# Looking through crystals that contain barium for the required formation energy

The question is which of 11 crystals that contain barium has a formation energy of −3.574 eV/atom, within 0.100 eV/atom. I answer it by calculating the candidates one after another with LDA in SIESTA. The table below gives the volume per atom of each candidate, as known from earlier calculations.

| candidate | volume per atom (Å³) |
|---|---|
| Ba2HfGeO6 (P4/mmm) | 13.0 |
| BaPt2B2 (I4/mmm) | 16.8 |
| BaNa2S2 (P-3m1) | 25.6 |
| BaMg2P2 (P-3m1) | 24.2 |
| BaSrZrNbO6 (P4mm) | 13.5 |
| Ba2NbO4 (I4/mmm) | 15.4 |
| BaSrPb2O6 (Imm2) | 15.2 |
| BaHf2PbO6 (P4/mmm) | 13.8 |
| Ba3Ta2PbO9 (P-3m1) | 15.3 |
| RbBaInP2 (P-4m2) | 37.3 |
| BaTiGaIr (F-43m) | 18.5 |

Earlier results for crystals that contain barium indicate that the formation energy tends to be higher when the volume per atom is larger, so I chose candidates with this in mind.

The first candidate is RbBaInP2, with a formation energy of −0.366 eV/atom. The value is above the target. I therefore chose BaTiGaIr, with its smaller volume per atom of 18.5 Å³, and got 0.063 eV/atom. Against the rule of thumb, BaTiGaIr took the result further from the target. The volume per atom is clearly not the only factor, and the search goes on. Since the result is too high, I moved to BaSrZrNbO6, whose volume per atom is smaller at 13.5 Å³. The result is −3.575 eV/atom. This crystal meets the target of −3.574 eV/atom, and I stopped the search here.